This search asks which pressure gives AlF3 (R-3c) a minimum direct gap of 7.455 eV, within 0.040 eV. The calculations are done with WC in SIESTA. Before these calculations, all structures had been relaxed with PBE. Runs can be done at 0, 2, 4, 6 and 8 GPa, but not at any setting in between or beyond.

The search begins at 8 GPa, with a result of 8.258 eV. The value from the first run, taken at one end of the settings, is too high. Settings on one side are all that is left to try. Next comes 6 GPa, giving 8.109 eV.

That moved in the right direction without getting there, so we go on to 4 GPa and get 7.931 eV. Drawing a straight line through the last two points puts the target near −1.3 GPa, so we run at 0 GPa, the closest setting available, and get 7.474 eV. That falls close enough to 7.455 eV, and the search is done.